### Value of the strain along [001] under uniaxial stress for a chosen volume per atom in CdTe (zinc blende)

At which strain along [001] under uniaxial stress does the volume per atom of CdTe (zinc blende) reach 34.933 Å³, within 0.010 Å³? AM05 calculations in VASP 6.6.1 answer this. Calculations are available only at the following settings: 0, +1.2, +2.4 and +3.6 %.

The first run, at 0 %, gives 34.669 Å³. The value so far is too low. Since stretching a crystal usually gives it more volume, the next run uses +2.4 %, which gives 34.846 Å³.

By a linear estimate, the target lies at about +3.6 %. The next run uses the nearest available setting, +3.6 %, and gives 34.935 Å³. This meets the target of 34.933 Å³: +3.6 % gives 34.935 Å³, after three runs.

The runs described above are listed below in the order in which they were made.

| strain (%) | volume per atom (Å³) |
|---|---|
| 0 | 34.669 |
| 2.4 | 34.846 |
| 3.6 | 34.935 |